# Screening crystals that contain arsenic for a target volume per atom

Among 10 crystals that contain arsenic, one with a volume per atom of 17.333 Å³, within 0.400 Å³, is sought. Each candidate gets its own r2SCAN calculation in VASP.

Candidates with their known mean atomic mass:

| candidate | mean atomic mass (u) |
|---|---|
| Ga2In4As5P (Cm) | 83.7 |
| Al2GaIn3Sb4As2 (C2) | 92.1 |
| Ca3As2O8 (R-3m) | 30.6 |
| Ga2InAs3 (Cm) | 79.8 |
| BaCu2As2 (I4/mmm) | 82.9 |
| Al2In4B2SbAs7 (Amm2) | 73.8 |
| AlGa3InSb4As (Cm) | 91.3 |
| Ga5AsP4 (Cm) | 54.7 |
| Al6Sb3AsP2 (Cm) | 55.3 |
| CaAlAsO (P6_3mc) | 39.5 |

In crystals that contain arsenic, mean atomic mass is a useful guide, since earlier results mostly pair a higher mean atomic mass with a larger volume per atom.

Al6Sb3AsP2 is calculated first and gives 25.063 Å³.

Since the value is too high, Ca3As2O8 is tried next for its lower mean atomic mass of 30.6 u. It gives 12.652 Å³.

The last two results give a linear estimate of about 39.9 u for the mean atomic mass. Among the remaining crystals CaAlAsO is closest, at 39.5 u. It gives 18.609 Å³.

Target 17.333 Å³ not reached. The rule behind the search and the results to date point to a mean atomic mass between 30.6 u and 39.5 u. No untried candidate lies there. The closest result came from CaAlAsO, with 18.609 Å³.